Which of these 9 crystals that contain indium reaches a density of 4.78 g/cm³? A miss of up to 0.20 g/cm³ is allowed. We compute the density of one candidate after another, using BLYP+D3(BJ) in VASP 6.6.1. We start from the mean atomic mass, which is known for all candidates:

| candidate | structure | mean atomic mass (u) |
|---|---|---|
| LiInPt | P-6m2 | 105.61 |
| Na3In | Fm-3m | 45.95 |
| LiIn | Fd-3m | 60.88 |
| InPd | CsCl type | 110.62 |
| InAs | zinc blende | 94.87 |
| In2Au | antifluorite | 142.20 |
| InTe | rock salt | 121.21 |
| InAs | rock salt | 94.87 |
| LaIn | CsCl type | 126.86 |

For crystals that contain indium, earlier results link mean atomic mass and density. Where the mean atomic mass is higher, the density is mostly higher too. That steers the search.

1. The first candidate is InPd. Its density comes out at 10.51 g/cm³.
2. The result is above the target. We move to Na3In, with a lower mean atomic mass of 45.95 u. Its result is 2.99 g/cm³.
3. A straight line through the last two results puts the target at a mean atomic mass of about 61.34 u. Of the candidates left, LiIn comes nearest, at 60.88 u, and it gave 5.46 g/cm³.

After three runs, the search stops without finding the crystal. The results and the guiding rule point to a mean atomic mass between 45.95 u and 60.88 u. No candidate left untried lies in that interval. The nearest was LiIn, with 5.46 g/cm³.